The task is to pick from 15 crystals that contain niobium the one whose formation energy comes within 0.1000 eV/atom of −2.2942 eV/atom. Calculations with r2SCAN in the unnamed plane-wave code are run for one candidate at a time. From earlier calculations we have the mean nearest-neighbour distance for each candidate. These values are shown below.

| candidate | structure | mean nearest-neighbour distance (Å) |
|---|---|---|
| LiZrNbAu | Pmm2 | 2.6826 |
| Sr2HfNbO6 | P4/mmm | 2.1963 |
| TiNb2AlC2 | P6_3/mmc | 2.2818 |
| Ti4NbN5 | R-3m | 2.1225 |
| Nb2O5 | Cm | 1.9153 |
| Nb6C5N | C2/m | 2.1987 |
| NbAl2Ni | I4/mmm | 2.6573 |
| HfNb | Cm | 2.8510 |
| Nb5W2 | I4/mmm | 2.8082 |
| Nb2Ru | I4/mmm | 2.7609 |
| Nb2RuMo | P4/mmm | 2.7575 |
| HfNb2VC4 | R3m | 2.2030 |
| NbRuMo2 | F-43m | 2.7297 |
| Nb2PtIrW4 | Pm | 2.5782 |
| Zr4NbO10 | Immm | 2.1839 |

For crystals that contain niobium, earlier results indicate that mean nearest-neighbour distance and formation energy mostly rise together: those with a larger mean nearest-neighbour distance tend to have a higher formation energy. We let this steer the search.

1. First we calculate HfNb and obtain a formation energy of 0.0712 eV/atom.
2. This is too high, so we turn to a crystal with a smaller mean nearest-neighbour distance: TiNb2AlC2, whose mean nearest-neighbour distance is 2.2818 Å. It gives −0.7973 eV/atom.
3. The value lies above the target, so the next candidate should have a smaller mean nearest-neighbour distance. We take Ti4NbN5, with 2.1225 Å, and obtain −1.7859 eV/atom.
4. We are above the target and therefore move to a smaller mean nearest-neighbour distance. For Nb2O5, at 1.9153 Å, we find −2.8359 eV/atom.

We now check whether any candidate remains worth computing. The results collected so far, interpreted through the rule that guided the search, indicate that the wanted crystal has a mean nearest-neighbour distance between 1.9153 Å and 2.1225 Å. Among the untried candidates there is none with a mean nearest-neighbour distance in that range, so the search for −2.2942 eV/atom ends here after four runs. The closest value we reached was −1.7859 eV/atom, belonging to Ti4NbN5.